Finding the biaxial strain in the (0001) plane that gives Ru6SiGe2 (P-6) a wanted volume per atom

I ask at which biaxial strain in the (0001) plane the volume per atom of Ru6SiGe2 (P-6) reaches 14.193 Å³, within 0.020 Å³, and answer it with PW91 calculations in Quantum ESPRESSO 7.5. For this question I am restricted to runs at -1, -0.5, 0, +0.5 and +1 %.

The first run, at -0.5 %, gives 14.242 Å³. So far the result is too high. It is known that stretching a crystal usually gives it more volume. This points me to -1 %, and that run gives 14.163 Å³. I end the search without a match. Between -1 % and -0.5 %, two neighbouring settings, the result passes 14.193 Å³, yet both fall outside the tolerance. Of the two, -1 % comes closest with 14.163 Å³. Interpolating linearly, I place the target at about -0.81 %.